## Finding the share of B replaced by Al that gives BN (zinc blende) the wanted volume per atom

Using ABINIT with PBE, I searched for the share of B replaced by Al at which the volume per atom of BN (zinc blende) comes to 7.121 Å³, within 0.200 Å³. The runs are limited to the following settings: 0, 25, 50, 75 and 100 %.

Starting point 0 %, result 5.939 Å³. The value from the first run is too low, and that run used the end setting of the range. So the only settings worth trying are on the opposite side. With 50 % the result is 8.191 Å³.

Drawing a straight line through the last two results puts the target near 26 %. I ran the nearest setting, 25 %, and got 7.067 Å³. That meets the target of 7.121 Å³ within the tolerance. The search is finished.